The question here is which of 15 crystals that contain indium has an elastic constant C12 of 39.38 GPa, within 5.00 GPa. I calculated the elastic constant C12 for one candidate at a time with SevenNet-0 in SevenNet.

Earlier calculations provide the following values of the mean nearest-neighbour distance for the candidates.

```
candidate	structure	mean nearest-neighbour distance (Å)
YAlIn2N4	P3m1	2.096
KInRh	half-Heusler	2.957
In3TlAs4	P3m1	2.680
In2SbP	P4/mmm	2.922
La3ScIn4	I4mm	3.194
In3Sb2P	I-4m2	2.744
In6Ni	P4/mmm	2.848
Rb2ScInF6	Fm-3m	2.351
Al2In3As4P	R3m	2.545
Sc6InN7	R-3m	2.256
Sc2AlInO6	R3	1.997
AlGaInP3	P3m1	2.414
LiInSn2O6	R3	2.078
GaInS3	P6_3/mmc	2.478
InFe2Co4Ge	R-3m	2.433
```

Earlier results show a tendency among crystals that contain indium: a larger mean nearest-neighbour distance mostly goes with a lower elastic constant C12. This served as a guide for the choice.

I began with In3TlAs4, which gave 33.24 GPa. With the result too low, a smaller mean nearest-neighbour distance was called for, and Al2In3As4P (2.545 Å) came next, giving 41.55 GPa. That places the crystal within the tolerance, and the search among the candidates ended there.